## Selecting among crystals that contain silver by their reflectances at 589 nm

This search targets a reflectance at 589 nm of 35 % (within 2 %) among 13 crystals that contain silver. I calculate candidates one by one with PBEsol in GPAW 26.7.0. From earlier calculations, I have the following values of band gap for the candidates.

```
candidate     structure  band gap (eV)
AlGa2Ag3S6         P31c           0.96
Ag2HgSnSe2S2       Fmm2           0.00
InAgSe2           I-42d           0.00
CuAg             P4/mmm           0.00
Ta7Ag             Im-3m           0.00
Sc2CuAgS4           I-4           1.29
TaAg          CsCl type           0.00
NaAlAgBS4           I-4           2.23
AlAgSe2           I-42d           1.06
NbCo2Ag         Heusler           0.00
Ag4TeSe2S3         C2/m           0.00
AgAuSn8            C222           0.00
ZnCuAgSiSe4         I-4           0.25
```

I guide the selection by a trend seen in earlier results for crystals that contain silver: a larger band gap mostly comes with a lower reflectance at 589 nm.

For the first candidate, Ta7Ag, the calculation gives 62 %. The result exceeds the target. I therefore choose AlGa2Ag3S6, whose band gap is larger at 0.96 eV, and obtain 35 %. I therefore take this crystal as the one I was looking for, since its result meets the target within the tolerance. In total I made two runs.